**The share of Be replaced by Zn that gives BeS (zinc blende) a chosen volume per atom**

The target is a volume per atom of 15.7 Å³ for BeS (zinc blende), within 0.3 Å³. The setting to vary is share of Be replaced by Zn. Each run uses PBE+U in Quantum ESPRESSO. The settings at which a calculation may be performed are restricted to 0, 25, 50, 75 and 100 %.

At 50 %, the first run yields 17.2 Å³.

Too high so far. One point cannot show the trend. The next run is at 25 %, and it gives 15.9 Å³. This result is within the tolerance. In total the search used two runs.